Matching a required elastic constant C11 among crystals of four elements

Which of 12 crystals of four elements has an elastic constant C11 of 63 GPa, within 10 GPa? The elastic constant C11 is calculated with PBEsol in GPAW for one candidate at a time.

From earlier calculations, the mean nearest-neighbour distances of the candidates are as follows.

| candidate | structure | mean nearest-neighbour distance (Å) |
|---|---|---|
| Sr2InPO6 | Fm-3m | 1.971 |
| BaSrZnAs2 | P3m1 | 2.861 |
| CsCuICl | P4/mmm | 2.941 |
| MgZnCdTe3 | P3m1 | 2.704 |
| ScAlIn2O6 | R3 | 1.992 |
| LaYAl2O6 | P4/mmm | 2.010 |
| TiAlIrRu | F-43m | 2.616 |
| Mg2ScCuS4 | I-42m | 2.362 |
| K2NbSbO6 | Fm-3m | 2.146 |
| Cs2AgBiBr6 | Fm-3m | 3.005 |
| LiBePS4 | I-4 | 2.121 |
| MgZnCdSe3 | P3m1 | 2.512 |

The choice of candidates rests on earlier results for crystals of four elements: in these, a larger mean nearest-neighbour distance usually comes with a lower elastic constant C11. Cs2AgBiBr6 is taken first, with a result of 46 GPa. Since the value is too low, CsCuICl is chosen next for its smaller mean nearest-neighbour distance of 2.941 Å. It yields 14 GPa. Contrary to the rule of thumb, the result for CsCuICl moved away from the target. The mean nearest-neighbour distance does not settle the matter, so further candidates follow. Since the value is too low, MgZnCdTe3 is chosen next for its smaller mean nearest-neighbour distance of 2.704 Å. It yields 66 GPa. It is thus the crystal that was looked for.